**Finding the biaxial strain in the (0001) plane that gives NbN (WC type) the volume per atom we want**

The question was at which biaxial strain in the (0001) plane the volume per atom of NbN (WC type) reaches 11.14 Å³, within 0.01 Å³. I answered it with PET-MAD-S 1.6 calculations in UPET 0.3.1. Runs are possible at -0.5, 0, +0.5 and +1 % and at no setting in between.

First I tried 0 % and got 10.96 Å³. With the current value too low, and given that stretching a crystal usually gives it more volume, the sensible next step was +0.5 %. It produced 11.05 Å³. Going by a straight line through the last two points, about +1.00 % should hit the target. The nearest setting, +1 %, gave 11.14 Å³. With that, the target of 11.14 Å³ is met within the tolerance, and the search is done.